Biaxial strain in the (001) plane required for a target density of Ga2CdTe4 (I-4)

The biaxial strain in the (001) plane is sought at which Ga2CdTe4 (I-4) has a density of 5.501 g/cm³ within 0.008 g/cm³. Each run is an r2SCAN+D3(BJ) calculation in the unnamed plane-wave code. The choice of setting is restricted to 0, +1.2, +2.4 and +3.6 %.

At 0 %, the first result is 5.650 g/cm³. Because stretching a crystal usually lowers its density, a value that is too high calls for a move to +2.4 %. That setting gives 5.542 g/cm³.

A straight line through the last two runs reaches the target at about +3.3 %. The nearest available setting, +3.6 %, gives 5.498 g/cm³. This meets the target within the tolerance, and no further runs are needed.